# Selecting from crystals of the Cu3Au type that contain tungsten by lattice parameter a

Using PBEsol in VASP 6.6.1, candidates from 11 crystals of the Cu3Au type that contain tungsten are calculated one after another until one has a lattice parameter a of 3.96 Å, within 0.02 Å.

The mean atomic mass of each candidate is already known:

| candidate | mean atomic mass (u) |
|---|---|
| TaW3 | 183.1 |
| Ir3W | 190.1 |
| NiW3 | 152.6 |
| Fe3W | 87.8 |
| Zn3W | 95.0 |
| NbW3 | 161.1 |
| W3Mo | 161.9 |
| PtW3 | 186.7 |
| Ru3W | 121.8 |
| AgW3 | 164.8 |
| Co3W | 90.2 |

Guide for crystals of the Cu3Au type that contain tungsten, from earlier results: a higher mean atomic mass mostly comes with a larger lattice parameter a. Calculated first, Zn3W has a lattice parameter a of 3.81 Å. Below the target. A higher mean atomic mass is tried with Ru3W (121.8 u), which gives 3.82 Å. Too low. Next comes NiW3, with a higher mean atomic mass of 152.6 u, giving 3.86 Å. That is too low, so a crystal with a higher mean atomic mass is next: TaW3, at 183.1 u. It gives 4.04 Å. The last two results, on a straight line, call for a mean atomic mass near 169.5 u. AgW3 comes closest with 164.8 u and gives 3.97 Å. With this result the search is complete: this crystal meets 3.96 Å.